Among 17 sheets that contain sulfur, we look for a minimum direct gap of 2.207 eV. A deviation of up to 0.070 eV is accepted. Candidates are calculated one by one with PBE+D3(BJ), using VASP.

Here is the mean nearest-neighbour distance for each candidate, taken from earlier calculations.

```
candidate                     form  mean nearest-neighbour distance (Å)
HfSeS          parallel, S over Se                                 2.58
Pt4Te2Se3S3           single layer                                 2.49
Pt3Se5S                   2 layers                                 2.48
PtSnSeS3              single layer                                 2.45
BiSbS3       turned 180°, S over S                                 2.73
Sb2SeSI2                  2 layers                                 2.76
Hf2Sn2Se5S3               2 layers                                 2.62
W3MoS8                single layer                                 2.41
Al2SeS                    3 layers                                 2.38
AgSO3F                    2 layers                                 1.61
ZrHf3Se7S             single layer                                 2.63
HfSn2Se5S             single layer                                 2.64
Au2WS4                    3 layers                                 2.33
W2Se3S                single layer                                 2.47
GaSbSe2S      parallel, Se over Se                                 2.63
InSbTe2S                  3 layers                                 2.85
PtSiTeSe2S                2 layers                                 2.43
```

Earlier results for sheets that contain sulfur give a useful rule. A larger mean nearest-neighbour distance mostly comes with a smaller minimum direct gap. So the mean nearest-neighbour distance guides the choice.

1. We start with PtSiTeSe2S. The result is 0.838 eV.
2. This is too low. So the next crystal should have a smaller mean nearest-neighbour distance. We take AgSO3F, with mean nearest-neighbour distance 1.61 Å. It gives 2.177 eV.

That matches the target. The search stops here.